At which biaxial strain in the (001) plane does LiCrS2 (C2/m) have a volume per atom of 15.26 Å³? Tolerance 0.03 Å³. Runs use PBEsol in VASP. We can compute at -1.6, -0.8, 0, +0.8 and +1.6 % and at no other settings.

At 0 % the value is 14.91 Å³.

The result is too low. From physics, stretching a crystal usually gives it more volume. So the search goes to +0.8 %. It gives 15.08 Å³.

From a straight line through the last two results: about +1.65 %. Nearest setting, +1.6 %, gives 15.25 Å³.

The result is within the tolerance. The search is finished after three runs.

All runs so far, in the order they were made:

```json
[
  {"strain (%)": 0, "volume per atom (Å³)": 14.91},
  {"strain (%)": 0.8, "volume per atom (Å³)": 15.08},
  {"strain (%)": 1.6, "volume per atom (Å³)": 15.25}
]
```